**A search over the shear strain between [100] and [010] for a wanted minimum direct gap of Ba2HfTiO6 (Pmm2)**

We look for the shear strain between [100] and [010] that brings the minimum direct gap of Ba2HfTiO6 (Pmm2) to 2.50 eV within 0.01 eV, calculating with PBEsol in SIESTA. Within this protocol, a run can be made at each of 0, +1.5, +3 and +4.5 %, and at no setting outside this list.

We begin at 0 %, which yields 2.64 eV. The value obtained at the extreme setting used first is too high. This leaves only the settings on one side to be examined, beginning with +1.5 %, for which the calculation gives 2.62 eV.

The value moved toward the target but did not reach it. Going further, to +3 %, gives 2.57 eV. From the last two results a linear estimate of +5.1 % follows. The nearest available setting to this is +4.5 %, which gives 2.51 eV. The deviation from the target is now within the tolerance. The search therefore ends after four runs.